Which of 11 crystals that contain germanium has a minimum direct gap of 4.7 eV, within 0.2 eV? The minimum direct gap was calculated for one candidate at a time with HSE03 in the unnamed plane-wave code. Before these calculations, all structures were relaxed with PBEsol.

The following table gives the previously known mean atomic mass for every candidate.

| candidate | mean atomic mass (u) |
|---|---|
| HfGeO4 (F-43m) | 53 |
| SiGe7 (P3m1) | 67 |
| SiGe5N8 (Pm) | 36 |
| HfSiGe2O8 (Cmm2) | 40 |
| Si3Ge3N8 (C2) | 30 |
| Sr2TiGeO6 (P-3m1) | 39 |
| GeSn3O8 (I-42m) | 46 |
| Si9Ge5 (R3m) | 44 |
| SiGeO4 (Cmmm) | 27 |
| Ge2Bi2Te5 (Cm) | 133 |
| Ca2GeO4 (P2_1/c) | 31 |

For crystals that contain germanium, earlier results indicate that the minimum direct gap is mostly smaller where the mean atomic mass is higher. The choice of candidates follows this tendency.

The first candidate is Sr2TiGeO6, whose minimum direct gap comes out as 3.9 eV. To raise the result, a candidate with a lower mean atomic mass is needed. SiGeO4, at 27 u, gives 4.8 eV. This is the crystal that was looked for, and the search concludes after two runs.